## Finding the biaxial strain in the (100) plane that gives ReW (Cmmm) a chosen strain normal to the plane

For ReW (Cmmm), the question is at which biaxial strain in the (100) plane the strain normal to the plane reaches -1.603 %, within 0.300 %. Calculations with EAM in LAMMPS answer it one run at a time. Only the following settings can be computed: -2, -1, +1 and +2 %.

The first run, at +2 %, gives -3.555 %. The value so far is too low. Since a crystal that is stretched in a plane usually gets thinner across it, the next setting to try is -1 %, on the side this points to. It gives 1.641 %. A linear estimate from the last two runs puts the target near +0.9 %. The nearest setting we can use is +1 %, and it yields -1.766 %. This is close enough to the target of -1.603 %, so the search stops after three runs.